The task is to find, among 11 films with (0001) faces, a crystal with an ionisation energy of 6.8 eV, to within 0.2 eV. Each candidate is calculated separately with PBEsol in GPAW 26.7.0. Earlier calculations provide a useful starting point. The table lists the band gap of every candidate.

| candidate | crystal structure | film | band gap (eV) |
|---|---|---|---|
| Si3F(0001) | – | 10 Å, H-capped, F at the surface | 0.6 |
| In2O3(0001) | R-3c | 7.2 Å | 1.6 |
| AlInTe3(0001) | R-3 | 19.5 Å | 0.2 |
| Mg2Pt3O8(0001) | R-3m | 14.5 Å | 1.3 |
| Sn(0001) | P6_3/mmc | 15.1 Å, H-capped | 0.0 |
| Sn3N4(0001) | P6_3/m | 3.4 Å | 1.2 |
| Si2SO3(0001) | – | 7 Å, S at the surface | 2.9 |
| K3Sb(0001) | P6_3/mmc | 5.3 Å | 0.6 |
| RbMo3Te3(0001) | P6_3/m | 4.6 Å | 0.2 |
| YOF(0001) | R-3m | 6.3 Å | 4.8 |
| Li3Bi(0001) | P6_3/mmc | 8.5 Å | 0.9 |

We can make use of earlier results for films with (0001) faces. In those, the band gap and the ionisation energy mostly rise together, so a larger band gap points to a higher ionisation energy. The search opens with Sn3N4(0001), whose ionisation energy turns out to be 6.1 eV. That is too low, so next we pick a crystal with a larger band gap: In2O3(0001), at 1.6 eV. It gives 6.8 eV. We are now within the tolerance, so this is the crystal the search was meant to find.